A search over the biaxial strain in the (111) plane for a target volume per atom of RuGe (P2_13)

This search targets a volume per atom of 14.2 Å³ (within 0.1 Å³) for RuGe (P2_13) by varying the biaxial strain in the (111) plane. All runs use PBE in VASP 6.6.1. For this question I was limited to -2, -1, 0, +1 and +2 %.

A first calculation at 0 % results in 14.6 Å³. At this point my result was too high. It is known that stretching a crystal usually gives it more volume, so the next setting I chose was −1 %, and it yielded 14.4 Å³. From a linear estimate based on the last two runs, I expect the target near −2.0 %. I run the closest available setting, −2 %, and obtain 14.2 Å³. I reach the target at −2 % with 14.2 Å³, after three runs in total.

The following table collects these runs in the order I made them.

| strain (%) | volume per atom (Å³) |
|---|---|
| 0 | 14.6 |
| −1 | 14.4 |
| −2 | 14.2 |